Searching among crystals that contain niobium for a given elastic constant C33

The question is which of 10 crystals that contain niobium reaches an elastic constant C33 of 321.6 GPa, within 20.0 GPa. We answer it by calculating one candidate after the other with PET-MAD-S 1.6 in UPET. Below is the volume per atom of each candidate, taken from earlier calculations.

```
candidate          volume per atom (Å³)
ZrHf2NbN4 (P-6m2)                  11.4
NbMo3 (R-3m)                       16.2
Zr2HfNbN4 (P-6m2)                  11.5
Zr3Nb2C5 (I4/mmm)                  12.3
ZrHf2Nb2N5 (I4mm)                  11.4
TaNbC2 (P4/mmm)                    11.2
Nb2CuAg (P4mm)                     16.5
Nb7V (I4/mmm)                      17.7
NbRe3Te4S4 (R3m)                   22.1
NbMo (CsCl type)                   16.9
```

We let earlier results for crystals that contain niobium guide the choice. In those, a larger volume per atom mostly came with a lower elastic constant C33.

The first candidate is NbRe3Te4S4, and its elastic constant C33 comes out as 90.3 GPa.

Since we are below the target, we choose a crystal with a smaller volume per atom. Nb7V, at 17.7 Å³, gives 157.9 GPa.

This is too low, so we turn to a crystal with a smaller volume per atom: NbMo3, whose volume per atom is 16.2 Å³. It gives 264.2 GPa.

Too low, then, and so the next candidate should have a smaller volume per atom. We take Zr3Nb2C5 (12.3 Å³) and find 533.9 GPa.

The search stops here without finding the crystal. The rule we followed, together with what we have computed, points to a volume per atom between 12.3 Å³ and 16.2 Å³, but no candidate left to try has a value there. Of the crystals examined, NbMo3 came nearest, with 264.2 GPa.